We now ask which of 12 crystals that contain strontium has a formation energy of -1.729 eV/atom, within 0.100 eV/atom. The formation energy is calculated with PBEsol in VASP 6.6.1, one candidate at a time. Before starting, it helps to recall the volume per atom of the candidates, known from earlier calculations:

```
candidate,structure,volume per atom (Å³)
SrZn2,Cmmm,24.103
Sr3Ca3Hg4,Amm2,32.252
BaSrHfTiO6,Pmmm,13.135
SrCaPBr,P4/mmm,27.513
SrHfPb2O6,Fm-3m,16.167
SrCaSn2O6,Amm2,13.345
Sr3Ti2RuO9,P-3m1,11.845
SrCrO4,I4_1/amd,15.291
SrTiZn6Ge3,P-6,17.172
BaSrHf2O6,Pmm2,14.037
Ba2SrTeO6,R-3,15.715
Sr2NbRuO6,P4/mbm,12.408
```

Among crystals that contain strontium, a larger volume per atom has mostly gone together with a higher formation energy in earlier results. This helps us decide which candidate to try next. For Sr2NbRuO6, the first crystal we calculate, the formation energy is -2.530 eV/atom. We are below the target, and a crystal with a larger volume per atom comes next: SrTiZn6Ge3, at 17.172 Å³. Its result is -0.205 eV/atom. The last two results give a linear estimate. The target should lie at a volume per atom of about 14.049 Å³. Among those left, BaSrHf2O6 is closest at 14.037 Å³. It yields -3.482 eV/atom. A linear estimate gives a volume per atom of about 15.714 Å³. Among the remaining candidates, Ba2SrTeO6 comes closest at 15.715 Å³. It gives -2.460 eV/atom. From a linear estimate based on the last two runs, the target should lie at a volume per atom near 16.915 Å³. The closest candidate left is SrHfPb2O6, with 16.167 Å³. Its result is -1.690 eV/atom. That matches the target of -1.729 eV/atom, so this is the crystal we wanted, and the search is complete after five runs.